Question: which of the 13 crystals that contain zirconium has a transverse speed of sound of 3.276 km/s, within 0.100 km/s? I calculate the transverse speed of sound with PET-OMAD-S+D3(BJ) in UPET 0.3.1, one candidate at a time.

The candidates with their known mean atomic mass:

```
candidate,mean atomic mass (u)
ZrO2 (P4_2/nmc),41.1
ZrHf3Pb4S12 (Pm),92.0
ZrHfPb2S6 (Pmc2_1),87.6
Zr3HfSi4Se4 (I4mm),73.4
Zr3HfPb4S12 (Pm),83.3
ZrHfSi2Se2 (Imma),80.6
ZrHf3Si4Se4 (I4mm),87.9
ZrSi7C8 (Pm),24.0
Zr2SiN4 (I-42d),38.1
ZrSi5C6 (P31m),25.3
Zr3Si3N8 (C2),33.6
ZrRhAs (half-Heusler),89.7
ZrSiC2 (R3m),35.8
```

My choice follows earlier results for crystals that contain zirconium, in which a higher mean atomic mass mostly came with a lower transverse speed of sound.

Run 1 is ZrSi7C8, giving 5.741 km/s.

Since the value is too high, I pick Zr3HfPb4S12, whose mean atomic mass is higher at 83.3 u. Result: 2.101 km/s.

The result is too low. Next is ZrO2, with a mean atomic mass of 41.1 u, which is lower. It gives 3.818 km/s.

Above target, so I go to Zr3HfSi4Se4, with a higher mean atomic mass of 73.4 u, and get 3.439 km/s.

Too high, so next a crystal with a higher mean atomic mass: ZrHfSi2Se2, at 80.6 u. It gives 3.296 km/s.

That is the one. I stop here.